## Search over biaxial strain in the (100) plane for a target density of MgZnO2 (P4/mmm)

At which biaxial strain in the (100) plane does the density of MgZnO2 (P4/mmm) reach 5.378 g/cm³, within 0.008 g/cm³? revPBE+D3(BJ) calculations in CP2K 2026.2 are used to find out. Only -2.25, -1.5, -0.75 and 0 % can be used as settings for the runs.

The first run, at −0.75 %, gives 5.273 g/cm³. The current value is too low. It is known that stretching a crystal usually lowers its density. Accordingly, −2.25 % comes next and yields 5.382 g/cm³. This is within the tolerance, so the search ends after two runs.